Here the goal is a band gap of 1.978 eV, to within 0.100 eV, among 12 crystals of space group Cm. I did the calculations one by one with LDA in SIESTA. For the structures I used r2SCAN relaxations done in advance, with a different method from the one used here.

These are the candidates and their mean atomic mass, which I already had.

<table>
<tr><th>candidate</th><th>mean atomic mass (u)</th></tr>
<tr><td>Mg2CdGeO4</td><td>37.2</td></tr>
<tr><td>Sc2AlInO6</td><td>32.8</td></tr>
<tr><td>TaNbGa2O8</td><td>45.1</td></tr>
<tr><td>Y2Sc3Al3N8</td><td>31.6</td></tr>
<tr><td>Y2Al3BN6</td><td>29.5</td></tr>
<tr><td>TaSiGe</td><td>93.9</td></tr>
<tr><td>Cd6Te4SeS</td><td>108.0</td></tr>
<tr><td>YSc2AlN4</td><td>32.7</td></tr>
<tr><td>W3Mo2N5</td><td>81.3</td></tr>
<tr><td>Ta3VN5</td><td>73.8</td></tr>
<tr><td>Si8GeSn2C</td><td>45.6</td></tr>
<tr><td>Al2InBP4</td><td>37.9</td></tr>
</table>

In earlier results for crystals of space group Cm, the ones with a higher mean atomic mass mostly had a smaller band gap, which is what I used here. First I calculated Si8GeSn2C and got 0.000 eV. That is too low. The next candidate has a lower mean atomic mass. It is Y2Al3BN6, at 29.5 u, and it gives 2.006 eV. This crystal is the one I was searching for.